## Target mean nearest-neighbour distance of TiAg (P4/nmm): scan over strain along [001] under uniaxial stress

Calculations with PBEsol in Quantum ESPRESSO were run for TiAg (P4/nmm) to find the strain along [001] under uniaxial stress giving a mean nearest-neighbour distance of 2.8130 Å, within 0.0005 Å. Runs could be carried out only at 0, +0.75, +1.5 and +2.25 %.

We started at 0 %, which gave 2.8226 Å. The opening run sat at one end of the range of settings, and its result was too high. That left settings on one side only, and the run at +1.5 % that followed gave 2.8160 Å. From the last two runs, a linear estimate placed the target near +2.18 %. We used the closest available setting, +2.25 %, and obtained 2.8132 Å. This was close enough to the target, and we stopped the search at that point.